## Searching among crystals of space group R3m that contain carbon for a target density

Which of 9 crystals of space group R3m that contain carbon has a density of 3.5 g/cm³, within 0.3 g/cm³? To answer this, the density was calculated one candidate at a time using LDA in VASP 6.6.1.

For each candidate, the mean atomic mass is already known, as shown in the table below.

| candidate | mean atomic mass (u) |
|---|---|
| SiSnC3 | 37 |
| SiC | 20 |
| Si3C | 24 |
| Ta2V2SiC3 | 66 |
| Si4GeCN8 | 22 |
| TaVSiC | 68 |
| TiSiC2 | 25 |
| GeSn5C4 | 71 |
| ZrHfCN | 74 |

Previous results for crystals of space group R3m that contain carbon reveal a tendency for a higher mean atomic mass to accompany a higher density, and the candidates were chosen with this in mind. The first calculation was done for Si3C, and the result is 2.8 g/cm³. The value is below the target, so the search moves to a candidate with a higher mean atomic mass. This is TiSiC2, whose mean atomic mass is 25 u, and it gives 3.6 g/cm³. Since this result lies within the tolerance, this crystal is the one being looked for, and the search was complete after two runs.